In this part I wanted to find out at which strain along [0001] under uniaxial stress the volume per atom of La2CuAgSi2 (P-6m2) reaches 22.576 Å³, within 0.010 Å³. To answer this I ran calculations with PET-OMat-S in UPET 0.3.1. My calculations are limited to the settings -0.8, 0, +0.8 and +1.6 %.

I began with a run at 0 %, which gave 22.664 Å³.
The value so far was too high. Since stretching a crystal usually gives it more volume, I moved to −0.8 %, which gave 22.581 Å³.
Since this lies within the tolerance, I took it as the final result and stopped.